**Candidates from crystals that contain indium with a required estimated Vickers hardness**

We look for a crystal among 10 crystals that contain indium whose estimated Vickers hardness is 4.6 GPa, to within 0.1 GPa. Each candidate is calculated in turn with LDA, using CP2K.

Previous calculations have established the formation energy of each candidate. These values are collected here.

```json
[
  {"candidate": "Al2InAs2P", "structure": "I-4m2", "formation energy (eV/atom)": -0.4195},
  {"candidate": "In6As5P", "structure": "P3m1", "formation energy (eV/atom)": -0.2070},
  {"candidate": "Al2InAsP2", "structure": "I-4m2", "formation energy (eV/atom)": -0.4434},
  {"candidate": "Al2In2SbAsP2", "structure": "Pmm2", "formation energy (eV/atom)": -0.2965},
  {"candidate": "AlIn2AsP2", "structure": "I-4m2", "formation energy (eV/atom)": -0.3313},
  {"candidate": "In3AsP2", "structure": "Imm2", "formation energy (eV/atom)": -0.2147},
  {"candidate": "In3SbP2", "structure": "P3m1", "formation energy (eV/atom)": -0.1334},
  {"candidate": "GaIn2Sb3", "structure": "P3m1", "formation energy (eV/atom)": -0.1069},
  {"candidate": "In2SbP", "structure": "P-4m2", "formation energy (eV/atom)": -0.1174},
  {"candidate": "In2AsP", "structure": "I-42d", "formation energy (eV/atom)": -0.2139}
]
```

Among crystals that contain indium, a higher formation energy has mostly gone together with a lower estimated Vickers hardness in earlier results. The search uses this as a guide.

The first candidate is Al2InAsP2, and its estimated Vickers hardness comes out as 6.2 GPa.

This is too high, so a crystal with a higher formation energy is next: In2AsP, whose formation energy is -0.2139 eV/atom. It gives 4.6 GPa.

It matches the target of 4.6 GPa within the tolerance, and the search stops after two runs.